I wanted the biaxial strain in the (110) plane at which MgZnO2 (P4/mmm) has a density of 5.271 g/cm³, to within 0.010 g/cm³. To find it, I ran PBEsol in GPAW. Runs are possible at 0, +0.8, +1.6 and +2.4 % and at no other settings.

I began with 0 % and got 5.288 g/cm³.

The result so far is too high. Since stretching a crystal usually lowers its density, I moved to +0.8 %, which gives 5.240 g/cm³.

Result of the search: no setting fits. 5.271 g/cm³ falls between the results for the neighbouring settings 0 % and +0.8 %, outside the tolerance of both. Closest is 0 % (5.288 g/cm³). A straight line through the two results crosses the target at about +0.28 %.